Searching among crystals of space group I4_1/amd for a target band gap

The task is to find, among 11 crystals of space group I4_1/amd, one whose band gap is 4.282 eV to within 0.200 eV. Each candidate is calculated in turn with LDA in SIESTA. From earlier calculations we already know the volume per atom of every candidate. These values are collected in the following table.

```
candidate,volume per atom (Å³)
ZrC2,16.13
ScPO4,10.08
SiSn2,22.85
AgSn,20.44
ZrO2,13.98
Ge2Sn,26.48
BSbO4,9.16
BaCu2O2,15.60
ScAlN2,9.67
HfO2,13.51
TiO2,11.05
```

Earlier results for crystals of space group I4_1/amd show that those with a larger volume per atom mostly have a smaller band gap. We use this to guide the choice.

The search starts at Ge2Sn, and the band gap we obtain is 0.000 eV.

To bring the result up, we pick a crystal with a smaller volume per atom, namely HfO2 at 13.51 Å³. The calculation gives 4.315 eV.

This crystal meets the target of 4.282 eV within the tolerance, so it is the one we were looking for. The search took two runs.